The task is to find, among 14 films with (110) faces that contain antimony, a crystal whose surface energy is 0.36 J/m² within 0.02 J/m². I run PET-OMat-S in UPET for one candidate after another.

From earlier calculations I already know the mean nearest-neighbour distance of every candidate:

| candidate | crystal structure | film | mean nearest-neighbour distance (Å) |
|---|---|---|---|
| TaCoSb(110) | half-Heusler | 10.5 Å | 2.5111 |
| GaSb(110) | zinc blende | 13.2 Å | 2.6803 |
| ZnCdSb4(110) | F222 | 6.9 Å | 2.7395 |
| IrSbS(110) | Pmn2_1 | 12.1 Å | 2.4400 |
| ZnSnSb2(110) | I-42d | 8.9 Å | 2.7144 |
| HoSb(110) | rock salt | 4.3 Å | 2.9724 |
| CoOsSb4(110) | P2/m | 8.5 Å | 2.5249 |
| InSb(110) | zinc blende | 6.9 Å | 2.8708 |
| MnSb4(110) | C2/m | 7.9 Å | 2.6883 |
| NbFeSb(110) | half-Heusler | 6.2 Å | 2.5231 |
| SnSb(110) | P4/mmm | 8.7 Å | 2.9529 |
| GeSnSb2(110) | I-42d | 5.7 Å | 2.7495 |
| Ti3Sn2Sb2(110) | C2/m | 8.0 Å | 2.7798 |
| InAlSb2(110) | I-42d | 6.7 Å | 2.7286 |

Earlier results for films with (110) faces that contain antimony show that those with a larger mean nearest-neighbour distance mostly have a lower surface energy. I use this to choose the next candidate.

Starting with SnSb(110), I find 0.32 J/m². Too low. The next candidate should have a smaller mean nearest-neighbour distance, so I pick InSb(110) (2.8708 Å), which gives 0.36 J/m². That fits 0.36 J/m² within the tolerance, and the search ends after two runs.